# Worked example: the biaxial strain in the (0001) plane at which SiGe3O8 (R-3) reaches a given band gap

Worked exercise: using r2SCAN+D3(BJ) in VASP, determine the biaxial strain in the (0001) plane for which the band gap of SiGe3O8 (R-3) equals 2.29 eV to within 0.03 eV. Before these calculations were made, each structure was relaxed using PBEsol. Only the settings -1.2, 0, +1.2 and +2.4 % can be computed. Intermediate values are not available.

At +1.2 % the calculation gives 2.06 eV. Since the result is too low and its trend is not yet known, a second calculation is carried out at 0 %, giving 2.27 eV. The value is now close enough to 2.29 eV, and no further runs are needed.